## Crystals of three elements with a given effective hole mass

Which of 11 crystals of three elements has an effective hole mass of 1.500 mₑ, within 0.060 mₑ? The effective hole mass is calculated for one candidate at a time with r2SCAN in the unnamed code. Before these calculations, the structures were relaxed with rVV10.

From earlier calculations, the candidates have the following band gaps.

```
candidate  structure  band gap (eV)
Mo2SeS3         P3m1          0.733
ZrSn3Se8       P-3m1          0.573
GeSnF4          P2_1          4.144
MgSn3O4         P4mm          1.478
Ga2Ge2O5       P-3m1          0.933
Sc2Ge2Te5      P-3m1          0.796
CdSn3O4         P4mm          0.735
GeSn3O4         P4mm          0.886
ZnSn3O4         P4mm          1.488
Pb4SO3            Pm          1.701
CrMoO6        P2_1/m          1.640
```

For crystals of three elements, earlier results indicate that the effective hole mass mostly rises with the band gap: a larger band gap usually means a larger effective hole mass. This informs the selection.

Starting with ZrSn3Se8, the result is 0.504 mₑ. To raise the result, Pb4SO3, with a larger band gap of 1.701 eV, is calculated next: 1.531 mₑ. This crystal meets the criterion, and the search concludes after two runs.